# Finding the pressure that gives SrTiO3 (P4mm) a target density

The aim is to find the pressure at which SrTiO3 (P4mm) has a density of 5.252 g/cm³ to within 0.008 g/cm³, using PBEsol in Quantum ESPRESSO. Only 0, 1.5, 3 and 6 GPa can be used as settings for the runs.

A first calculation at 0 GPa yields 5.158 g/cm³. So far the result is too low, and pressure raises the density. That points to 1.5 GPa, which gives 5.204 g/cm³. A straight line through the last two runs reaches the target at about 3.1 GPa. The nearest available setting is 3 GPa, which gives 5.247 g/cm³. That meets the tolerance, and the search finishes after three runs.